## A search over the share of In replaced by Pb for a wanted maximum lasting d-shell moment of In2Ru (P4/mmm)

Target: a maximum lasting d-shell moment of 0.148 μB for In2Ru (P4/mmm), within 0.007 μB, reached by adjusting the share of In replaced by Pb. Method: PBEsol+DMFT, in w2dynamics 1.1.5 on the bands of Quantum ESPRESSO 7.5. All calculations start from structures that were relaxed earlier with r2SCAN. The DMFT results are for the paramagnetic state at 600 K. The possible settings for a run are limited to 0, 25, 50, 75 and 100 %, so the answer has to be found among these values.

A first calculation at 0 % returns 0.089 μB. At the outer end of the range, the first run fell short of the target. This leaves one direction open, and the protocol continues with 25 %. The value obtained there is 0.108 μB. The last two runs, joined by a straight line, point to roughly 78 %. The closest setting that can be used is 75 %, and it yields 0.179 μB. Assuming a straight-line dependence through the last two runs, the target would be met at about 53 %. At 50 %, the nearest available setting, the result is 0.144 μB. The deviation from the target is now within the tolerance. The search therefore ends after four runs.